Search over strain along [010] under uniaxial stress for a target transverse strain of Sc2In2P3F3 (C2)

At which strain along [010] under uniaxial stress does the transverse strain of Sc2In2P3F3 (C2) come to −1.22 %? The tolerance is 0.10 %. Runs are done with HSE06 in VASP 6.6.1. The choice is limited to -3, -1.5, +1.5 and +3 %. Runs at other settings are not possible.

First setting −1.5 %. The value comes out as 0.66 %. The value so far is too high. It is known that a crystal that is stretched in one direction usually shrinks across it. So the next setting is +1.5 %. It gives −0.63 %. The last two points on a straight line give about +2.9 % for the target. The run goes to +3 %, the nearest option, and gives −1.24 %. The value is within the tolerance. The target was −1.22 %. Runs made: three runs.